A set Fermi velocity sought among crystals of space group P3m1

Aim of this series: pick out, from 10 crystals of space group P3m1, a crystal with a Fermi velocity of 2.0 ×10⁵ m/s within 0.1 ×10⁵ m/s, calculating one candidate at a time with r2SCAN+D3(BJ)-ATM in the unnamed code. The mean atomic mass of each candidate was already known:

| candidate | mean atomic mass (u) |
|---|---|
| YAgTeO | 85.09 |
| HfWCN | 97.09 |
| Ta2CN | 96.98 |
| PtTeSe | 133.88 |
| GaCuO2 | 41.32 |
| InAgTeO | 91.57 |
| HfTiCN | 63.09 |
| ZrTaCN | 74.55 |
| HfMoCN | 75.11 |
| InCuO2 | 52.59 |

Earlier results for crystals of space group P3m1 showed that those with a higher mean atomic mass mostly had a higher Fermi velocity. This guided the choice of candidates.

Run 1 was on HfMoCN. The Fermi velocity came to 3.6 ×10⁵ m/s. Above target, so the search went to GaCuO2, whose mean atomic mass of 41.32 u is lower. Result: 1.4 ×10⁵ m/s. Fitting a straight line to the last two results pointed to a mean atomic mass of about 50.54 u. Next was InCuO2, with 52.59 u, the nearest available. Result: 2.0 ×10⁵ m/s. Its result lay within the tolerance, so this was the crystal looked for. The search ended after three runs.